# Density screening across crystals that contain oxygen

Question: which of 16 crystals that contain oxygen has a density of 4.60 g/cm³, within 0.20 g/cm³? Density was calculated one candidate at a time with rigid-ion Morse in LAMMPS. Mean atomic mass is available for all candidates beforehand:

| candidate | structure | mean atomic mass (u) |
|---|---|---|
| Zr3GeO8 | Immm | 39.52 |
| MnNiO2 | P4/mmm | 36.41 |
| ZrTiO4 | P-4m2 | 33.85 |
| Si2SnO6 | C2/c | 30.10 |
| SrSnO3 | Cmcm | 50.87 |
| ZrSiO4 | Pmma | 30.55 |
| TiSiO4 | F222 | 23.32 |
| Mg2ZrO4 | spinel | 29.12 |
| ZrSiGe2O8 | Cmmm | 32.71 |
| MgSiO3 | R3c | 20.08 |
| MgGeO3 | R-3 | 28.99 |
| Li8TiO6 | P6_3cm | 13.29 |
| GeSn3O8 | P3m1 | 46.40 |
| Al2CoO4 | spinel | 25.27 |
| ZnSi2SnO7 | C2 | 32.02 |
| NiSnO3 | R-3 | 45.08 |

Among crystals that contain oxygen, a higher mean atomic mass has mostly gone with a higher density in earlier results, so the search uses that.

1. First candidate: ZrTiO4, with a density of 4.98 g/cm³.
2. Above target, so the next candidate has a lower mean atomic mass: ZrSiO4 at 30.55 u. It gives 2.10 g/cm³.
3. Fitting a line through the last two results gives a mean atomic mass of roughly 33.41 u. Of the remaining crystals, ZrSiGe2O8 comes closest with 32.71 u, and gives 5.45 g/cm³.
4. Too high. Moving to a lower mean atomic mass, I ran ZnSi2SnO7 (mean atomic mass 32.02 u) and got 4.64 g/cm³.

This crystal meets the target within the tolerance. Total: four runs.